# Matching a required density within a set of crystals that contain fluorine

Among 9 crystals that contain fluorine, a crystal with a density of 4.083 g/cm³, within 0.050 g/cm³, was sought. Candidates were calculated one after another using CHGNet 0.3.0+D3(BJ) in the chgnet package.

For each candidate, the mean atomic mass was known beforehand:

```
candidate  structure  mean atomic mass (u)
NaZnF3          Pnma                 29.07
Cs4HBr2F        Cmmm                 88.93
NaBF4           Cmcm                 18.30
AsF5            I4/m                 28.32
RbNaF2          R-3m                 36.61
SnBr2F2         Cmmm                 63.30
InF3       ReO3 type                 42.95
TiBr2F2         Cmmm                 49.13
KNaMnF4         I4mm                 27.57
```

In earlier results for crystals that contain fluorine, a higher density was mostly found where the mean atomic mass was higher. This trend guided the search.

RbNaF2 was calculated first and gave 3.566 g/cm³.

To bring the value up toward the target, SnBr2F2 was taken next for its higher mean atomic mass of 63.30 u. The result was 3.511 g/cm³.

Contrary to the rule of thumb, SnBr2F2 moved the result away from the target. This showed that mean atomic mass alone did not decide the outcome, and the search went on. Since the last result fell short of the target, Cs4HBr2F was tried next, as its mean atomic mass of 88.93 u was higher. It gave 4.062 g/cm³.

This crystal was accepted as the one sought, which ended the search.